Tuning the density of Rh (fcc) by strain along [001] under uniaxial stress

This section determines the strain along [001] under uniaxial stress at which the density of Rh (fcc) reaches 12.749 g/cm³, within 0.009 g/cm³, using HSE06 calculations in the unnamed plane-wave code. Runs can be carried out at -3, -2, -1 and 0 %, and at no other setting.

Starting at -1 %, the calculation returns 12.725 g/cm³.

The value obtained so far is too low. Since stretching a crystal usually lowers its density, the next run uses -3 %, which gives 12.812 g/cm³.

By a linear estimate through the last two points, the target lies at about -1.6 %. The next run therefore uses -2 % and gives 12.771 g/cm³.

The search concludes without success. The target of 12.749 g/cm³ lies between the values for the adjacent settings -2 % and -1 %, and both miss it by more than the tolerance. The closer value, 12.771 g/cm³, belongs to -2 %. A linear estimate puts the required setting at about -1.5 %.